Our target is a minimum direct gap of 1.34 eV for Al2InAs3 (P3m1), with a tolerance of 0.01 eV. The setting we vary is the strain along [0001] under uniaxial stress, and each run uses G0W0@PBE in ABINIT 10.8.3. The relaxation of the structures was carried out with PBEsol, before the calculations reported here. Only the settings 0, +0.8, +1.6 and +2.4 % can be used for runs.

At +0.8 %, the first calculation gives 1.26 eV. Since the result is too low and a single point says nothing about the direction, we add a run at +2.4 %, which gives 1.09 eV. The linear estimate from the last two runs is about +0.05 %, so the next run is at 0 %, the nearest available setting. It gives 1.34 eV. That is close enough to 1.34 eV to fall within the tolerance, and the search stops after three runs.